## Finding the strain along [001] under uniaxial stress that gives YScIn2N4 (Pmmm) a target volume per atom

Search for YScIn2N4 (Pmmm): at what strain along [001] under uniaxial stress is the volume per atom equal to 12.91 Å³, within 0.01 Å³? Each run is a PET-MAD-S 1.6 calculation in UPET. Runs are available only at 0, +1, +2 and +3 %.

The search starts at 0 %. The result is 12.84 Å³. Current value: too low. It is known that stretching a crystal usually gives it more volume. That points to +2 %, which gives 12.98 Å³. By a straight line through the last two results, the target lies near +1.0 %. So the next run is at +1 %. It gives 12.91 Å³. This meets the target of 12.91 Å³. No further runs.